**Selecting from crystals that contain tin by elastic constant C11**

In this example we search 10 crystals that contain tin for an elastic constant C11 of 278.70 GPa, allowing 7.00 GPa, and we calculate the elastic constant C11 of one candidate at a time with PBEsol in CP2K.

Earlier calculations provide the mean nearest-neighbour distance for each of the candidates, and we collect these values in the table that follows.

```
candidate	structure	mean nearest-neighbour distance (Å)
RuSn2	I4/mcm	2.823
BaSnO3	cubic perovskite	2.268
SrAlSnH	P3m1	2.210
CaSnO3	cubic perovskite	2.204
MgSnO3	cubic perovskite	2.185
Ni2AuSn	Heusler	2.665
LiCdPtSn	F-43m	2.846
SrSnO3	cubic perovskite	2.228
Ge2SnPb	P-4m2	2.723
SnSO	P2_13	2.338
```

For crystals that contain tin, earlier results suggest that the mean nearest-neighbour distance and the elastic constant C11 tend to move in opposite directions: a larger mean nearest-neighbour distance mostly comes with a lower elastic constant C11. This helps us choose among the candidates. Our first choice is Ge2SnPb, for which we obtain 73.00 GPa. As the last result is too low, we pick MgSnO3, whose mean nearest-neighbour distance of 2.185 Å is smaller, and find 280.83 GPa. That falls within the tolerance, so the search ends here with this crystal after two runs.